**How the pressure sets the mean nearest-neighbour distance of Co2NiSi6 (P-3m1)**

The question here is at which pressure the mean nearest-neighbour distance of Co2NiSi6 (P-3m1) comes to 2.301 Å, to within 0.001 Å. Calculations with MACE-MPA-0 in MACE 0.3.16 are used to find it. Calculations can be run only at the settings 0, 2, 4, 6 and 8 GPa.

We start with 6 GPa and obtain 2.287 Å.

We know that pressure usually brings the atoms closer together. With the current value too low, this points to 4 GPa as the next setting, and the run there gives 2.294 Å.

A straight line through the last two runs reaches the target at about 2.0 GPa. The nearest setting available is 2 GPa, which gives 2.301 Å.

This value is close enough to the target, so the search is finished.